This memo sets out a search among 8 crystals that contain cobalt for a density of 8.404 g/cm³ within 0.200 g/cm³, calculating one candidate at a time with SevenNet-l3i5 in SevenNet 0.13.0.

The following table gives the known mean atomic mass for every candidate.

\begin{tabular}{lrr}
\hline
candidate & structure & mean atomic mass (u) \\
\hline
Fe4CoNiPt2 & Pmmm & 91.4 \\
CoNiCu2 & P4mm & 61.2 \\
Co3PdSi8 & Cmmm & 42.3 \\
MgCo6Si6 & P6/mmm & 42.0 \\
CoNiRu & I4mm & 72.9 \\
FeCoTe2 & Imm2 & 92.5 \\
CoRu2 & P6\_3/mmc & 87.0 \\
AlGaFe2Co4 & P4/nmm & 55.5 \\
\hline
\end{tabular}

Earlier results for crystals that contain cobalt show that those with a higher mean atomic mass mostly have a higher density. This guides the choice of candidates.

The first calculation, for CoRu2, yields 11.022 g/cm³. The value exceeds the target. We therefore moved to CoNiCu2, whose mean atomic mass is lower at 61.2 u, and obtained 8.979 g/cm³. From the last two results, a linear estimate puts the target at a mean atomic mass of roughly 53.9 u. Among those left, AlGaFe2Co4 is nearest with 55.5 u. It yielded 7.884 g/cm³. Search closed after three runs. On the results to date and the rule used to guide the search, the required crystal should have a mean atomic mass between 55.5 u and 61.2 u. None of the candidates not yet tried falls within that range. The nearest result was that of AlGaFe2Co4, at 7.884 g/cm³.